## Screening crystals that contain selenium by band gap

Among 13 crystals that contain selenium, I search for a band gap of 1.21 eV within 0.10 eV, using HSE12s in VASP for one candidate after another. The crystal structures had been relaxed with r2SCAN before these calculations. Each candidate's mean atomic mass is known beforehand and appears below.

| candidate | structure | mean atomic mass (u) |
|---|---|---|
| HgSe | rock salt | 139.78 |
| SrSnSe3 | cubic perovskite | 88.65 |
| GeSb2Te2Se2 | R-3m | 104.18 |
| TaCu3Se4 | P-43m | 85.93 |
| Cu2HgGeSeS3 | Cm | 71.93 |
| GeBi2Te2Se2 | R-3m | 129.10 |
| In4Cu2AsPSe4 | C222 | 84.01 |
| CaMg3Se4 | Cm | 53.61 |
| ZnCu2GeSe2S2 | Pmn2_1 | 60.90 |
| InCuSe2 | P-4m2 | 84.08 |
| AlGaSe5 | I-4 | 70.22 |
| Cu2HgPbSeS3 | Cm | 88.75 |
| Cu4Hg2GePbSe2S6 | Cm | 80.34 |

Earlier results for crystals that contain selenium show that those with a higher mean atomic mass mostly have a smaller band gap. I used this to choose among the candidates. Starting with ZnCu2GeSe2S2, I obtain a band gap of 1.72 eV. That is too high, so I take a crystal with a higher mean atomic mass next: AlGaSe5, with 70.22 u. It gives 2.40 eV. Contrary to the rule of thumb, AlGaSe5 took the value further from the target. The mean atomic mass clearly does not decide everything, and I go on. To bring the value down, I pick GeSb2Te2Se2, with a higher mean atomic mass (104.18 u), and get 0.00 eV. A linear estimate gives a mean atomic mass of about 87.06 u. The nearest remaining candidate is TaCu3Se4 with 85.93 u, and its result is 1.30 eV. This crystal meets the target of 1.21 eV, which ends the search.